Fe2Co3Ni6Pt (Pm): the biaxial strain in the (010) plane that gives an in-plane stress of 4.7 GPa within 0.5 GPa is sought. Each run uses PBEsol in VASP 6.6.1. Only -2, -1, +1 and +2 % are open for calculation.

First run at +1 % gives 2.4 GPa.

As more stretching needs more tensile stress, a value that is too low calls for a step toward +2 %. That run gives 4.4 GPa. That meets the target of 4.7 GPa within tolerance. Search closed after two runs.